# Search for a target formation energy among crystals of space group Cmme

A crystal with a formation energy of -0.1585 eV/atom within 0.0200 eV/atom is sought among 9 crystals of space group Cmme. The calculations, performed one candidate at a time, employ r2SCAN in the unnamed plane-wave code.

The mean nearest-neighbour distance of each candidate, known from earlier calculations, is listed below.

| candidate | mean nearest-neighbour distance (Å) |
|---|---|
| InCu3O2 | 1.910 |
| InAuO | 2.130 |
| InAg3O2 | 2.109 |
| InAu3O2 | 2.080 |
| ScGeBiTe4 | 2.962 |
| Li3InO2 | 1.882 |
| Al2CoCu | 2.480 |
| Al4CuAu | 2.573 |
| InCuO | 1.994 |

Earlier results for crystals of space group Cmme show that those with a larger mean nearest-neighbour distance mostly also have a higher formation energy. This tendency guides the choice of candidates.

The first candidate is InAuO, with a calculated formation energy of -0.3457 eV/atom. With the result too low, Al2CoCu is selected for its larger mean nearest-neighbour distance (2.480 Å). Its calculated value is -0.3641 eV/atom. For Al2CoCu, the value departed from the target against expectation, so the mean nearest-neighbour distance alone does not determine the outcome. The search proceeds nonetheless. With the result too low, Al4CuAu is selected for its larger mean nearest-neighbour distance (2.573 Å). Its calculated value is -0.1455 eV/atom. This identifies the crystal sought, and no further candidates need to be examined.